I went looking among 9 crystals of space group P-43m that contain tin for one with a bulk modulus of 123 GPa (tolerance 5 GPa), running GPAW 26.7.0 with PBE on one candidate after another.

From earlier calculations, the formation energy of each candidate is already known:

| candidate | formation energy (eV/atom) |
|---|---|
| Si3SnC4 | 0.0945 |
| K4SnS4 | −0.9665 |
| Cs4SnS4 | −1.0016 |
| Rb4SnS4 | −0.9632 |
| ZrTi3Ni4Sn4 | −0.5734 |
| Zr3TiNi4Sn4 | −0.6561 |
| GeSn4C3 | 0.7819 |
| HfSn3C4 | 0.5268 |
| Si3Sn5 | 0.1362 |

I chose with one rule in mind: for crystals of space group P-43m that contain tin, earlier results show the formation energy and the bulk modulus mostly rise together, so a higher formation energy points to a higher bulk modulus. The first crystal I calculated was Si3SnC4, which gave 187 GPa. Too high. Next I took ZrTi3Ni4Sn4, whose formation energy is lower (−0.5734 eV/atom), and got 125 GPa. So this one fits, and I did not need to look further.